The search covers 14 crystals that contain indium, with the goal of a longitudinal speed of sound of 3.304 km/s to within 0.200 km/s. Candidates are calculated one by one with SevenNet-l3i5 as implemented in SevenNet.

Values of the mean nearest-neighbour distance for the candidates are known from earlier calculations and are collected below.

```
candidate                  mean nearest-neighbour distance (Å)
Sc2Al2InN5 (C2/m)                                       2.1002
In6SbAs3P2 (Pm)                                         2.6476
Ga3In2As5 (C2)                                          2.5325
AlInAu (half-Heusler)                                   2.7701
In2AsN (P-4m2)                                          2.3391
AlGa2InSe6 (Cm)                                         2.4682
AlInO3 (cubic perovskite)                               2.0122
Sc2InN3 (I4/mmm)                                        2.2377
In6Sb3AsP2 (Pmm2)                                       2.6978
InPd (CsCl type)                                        2.8657
AlGa4InN6 (Cm)                                          1.9535
ScGa2InO6 (P-3m1)                                       2.0013
AlGa4InN6 (P3m1)                                        1.9654
LuGaIn2O6 (R3)                                          2.0787
```

Earlier results for crystals that contain indium show that those with a larger mean nearest-neighbour distance mostly have a lower longitudinal speed of sound. This guides the choice of candidates.

1. For the first candidate, LuGaIn2O6, the calculated longitudinal speed of sound is 5.746 km/s.
2. Since the result is above the target, a crystal with a larger mean nearest-neighbour distance is chosen next. This is Ga3In2As5, whose mean nearest-neighbour distance is 2.5325 Å, and its result is 4.147 km/s.
3. A straight line fitted to the previous two results reaches the target at a mean nearest-neighbour distance of about 2.7717 Å. Of those not yet calculated, AlInAu (2.7701 Å) comes nearest and yields 3.340 km/s.

This crystal meets the target of 3.304 km/s within the tolerance, and the search ends after three runs.